Finding the share of Ba replaced by Pb that gives BaTiO3 (R3m) a chosen density

The share of Ba replaced by Pb is adjusted until the density of BaTiO3 (R3m) lies within 0.10 g/cm³ of 7.23 g/cm³. Each run uses revPBE as implemented in SIESTA. Runs could be carried out at 0, 33.3, 66.7 and 100 % and at no other setting.

Starting at 0 %, the calculation returns 5.57 g/cm³. The first run was made at an extreme setting. Its result was too low. This left only the settings on one side as candidates. The next choice was 33.3 %, which gave 6.23 g/cm³.

A larger step in the same direction is needed. The run at 66.7 % gives 6.90 g/cm³. The last step went the right way but not far enough. The next run is at 100 %, further on. It gives 7.59 g/cm³. No available setting gives a result within the tolerance. The target of 7.23 g/cm³ is bracketed by the neighbouring settings 66.7 % and 100 %. Of these, 66.7 % comes closest, with 6.90 g/cm³. A straight line through the two results meets the target at roughly 83 %.